Which of 12 films that contain arsenic has an electron affinity of 3.444 eV, within 0.040 eV? The electron affinity is calculated with PBE in GPAW, one candidate at a time. All calculations start from structures relaxed with PBEsol.

Values of the band gap for all candidates were available from earlier calculations and are collected below.

| candidate | crystal structure | film | band gap (eV) |
|---|---|---|---|
| GaInAs2(100) | Pmn2_1 | 4.2 Å | 1.64 |
| Al3SbAsP(010) | Cm | 6.1 Å | 0.17 |
| Al7As5P2(110) | – | 14 Å, P at the surface | 0.80 |
| Al2In3As2P3(010) | Cm | 4.1 Å | 1.88 |
| Ga2SbAs(10-10) | – | 8 Å, As at the surface | 0.73 |
| Al3Sb2As(11-20) | P3m1 | 8.5 Å | 0.81 |
| AlGa4InAs2P4(010) | Cm | 17.8 Å | 0.83 |
| BeGeAs2(11-20) | P3m1 | 9.5 Å | 0.49 |
| Al2GaAsP2(100) | Imm2 | 11.7 Å | 1.13 |
| CdSiAs2(11-20) | R3m | 8.2 Å | 0.33 |
| GaIn2AsP2(010) | Imm2 | 18.4 Å | 0.85 |
| AlIn2SbAs2(010) | Imm2 | 8.7 Å | 0.72 |

Among films that contain arsenic, a larger band gap has mostly gone with a smaller electron affinity in earlier results, and the search uses this as a guide. The search begins with Al3Sb2As(11-20). Its electron affinity is 4.011 eV. This is too high, so a crystal with a larger band gap is next: GaInAs2(100), with a band gap of 1.64 eV. It gives 3.418 eV. This crystal meets the target of 3.444 eV within the tolerance, and the search stops.